# Identifying a crystal with the target formation energy among crystals of three elements

To find a formation energy of -1.79 eV/atom within 0.07 eV/atom among 11 crystals of three elements, candidates are calculated one at a time with MACE-MPA-0 in MACE 0.3.16. Earlier calculations give the following values of mean nearest-neighbour distance for the candidates.

| candidate | structure | mean nearest-neighbour distance (Å) |
|---|---|---|
| Mn3Ni3Sn2 | Pm | 2.57 |
| SiGeO4 | P6_3 | 1.65 |
| Ti2AlRu | P4/mmm | 2.70 |
| Ni3Ag2Sn2 | C2/m | 2.59 |
| Li3GaO3 | R32 | 1.83 |
| Mg4CoNi | C222 | 2.65 |
| Na2ZnO2 | Ibam | 2.13 |
| TiCO4 | Cmmm | 1.75 |
| TiNbS4 | P-4m2 | 2.53 |
| TaNb4As5 | C2/m | 2.59 |
| CaGa2C2 | P2/m | 2.10 |

Previous results for crystals of three elements link a larger mean nearest-neighbour distance mostly to a higher formation energy, and the choice is based on this. The first candidate, SiGeO4, gives -2.36 eV/atom. Too low. The next candidate has a larger mean nearest-neighbour distance: Li3GaO3, at 1.83 Å, gives -1.75 eV/atom. This result is within tolerance of the target, so this is the crystal sought.